Which of 11 crystals of three elements has a volume per atom of 15.6 Å³, within 0.7 Å³? Calculations with PBEsol+D3 in GPAW answer this, one candidate at a time.

For guidance we have the mean atomic mass of each candidate, which is known in advance and given in the following table.

```
candidate                  mean atomic mass (u)
AlB3As4 (Amm2)                               45
Ga4Sb3As (Amm2)                              90
Ga2AsP (C2/m)                                61
SiGe5Sn2 (P3m1)                              79
Al3SbAs2 (P3m1)                              59
AlGa3P4 (P3m1)                               45
CeGaO3 (cubic perovskite)                    52
ZnCdTe2 (P3m1)                              108
SiGeC6 (P-4m2)                               22
AlB3N4 (Amm2)                                14
MgGeAs2 (P3m1)                               62
```

Previous calculations on crystals of three elements indicate that the volume per atom is mostly larger where the mean atomic mass is higher. This relation, limited to crystals of three elements, is used to choose the next candidate.

For the first candidate, SiGe5Sn2, the volume per atom is found to be 25.1 Å³. The value is above the target, and the next candidate is therefore AlB3As4, whose mean atomic mass of 45 u is lower. Its result is 15.7 Å³. That agrees with 15.6 Å³ within the tolerance, so this crystal is the one we were looking for.